In this part I wanted to find out at which biaxial strain in the (100) plane the mean nearest-neighbour distance of CdSn2Pb3S6 (Cmmm) reaches 2.8388 Å, within 0.0010 Å. To answer this I ran calculations with MACE-MPA-0 in MACE 0.3.16. Runs were possible only at -1.5, -0.75, 0, +0.75 and +1.5 %, so I had to choose from these values.

I began with a run at −1.5 %, which gave 2.7977 Å. Because stretching a crystal usually moves its atoms apart, and my value was too low, I tried 0 % next and obtained 2.8293 Å.

A straight line through the last two runs reaches the target at about +0.45 %. The nearest setting I could use was +0.75 %, and it gave 2.8387 Å. That is close enough to the target of 2.8388 Å, and the search ended after three runs.

The table below lists all of my runs in the order I made them.

```
strain (%)  mean nearest-neighbour distance (Å)
−1.5                                     2.7977
0                                        2.8293
0.75                                     2.8387
```